For 15 crystals that contain tungsten, the formation energy is calculated with PBE+D3(BJ) in VASP, candidate by candidate, until one reaches -0.51 eV/atom within 0.03 eV/atom. Each candidate's mean atomic mass is available in advance and appears in the table below.

| candidate | structure | mean atomic mass (u) |
|---|---|---|
| WMoSe3S | Pmn2_1 | 91.5 |
| NbW3Se4S4 | R3m | 90.7 |
| HfVW2S8 | Pmm2 | 71.1 |
| Nb2W2Se7S | Pm | 94.9 |
| Ti2W2Se5S3 | P3m1 | 79.5 |
| W3MoO8 | P-6m2 | 64.6 |
| W2TeSe3 | P3m1 | 122.0 |
| TiWSnSe6 | Cm | 91.6 |
| Ta2WMoS8 | Cm | 74.8 |
| Ti3WMo2Se12 | P-62m | 81.5 |
| VWTe2Se2 | P3m1 | 108.0 |
| ZrWMo2S8 | Pmm2 | 60.3 |
| W3MoS8 | Pmm2 | 75.3 |
| TaNbW2Se8 | P3m1 | 106.1 |
| ReWMo2S8 | Imm2 | 68.2 |

The choice of candidate follows a trend from earlier results for crystals that contain tungsten: where the mean atomic mass is higher, the formation energy is mostly higher as well.

Calculation of NbW3Se4S4 comes first and gives -0.81 eV/atom. To raise the result, the search moves to a higher mean atomic mass, choosing TaNbW2Se8 (106.1 u). Its result is -0.68 eV/atom. With the value too low, VWTe2Se2 follows, with a higher mean atomic mass of 108.0 u. It yields -0.39 eV/atom. The search ends without a match. Based on the results so far and the rule that guided the search, the wanted crystal should have a mean atomic mass between 106.1 u and 108.0 u, but none of the untried candidates falls in this range. The closest result came from VWTe2Se2, with -0.39 eV/atom.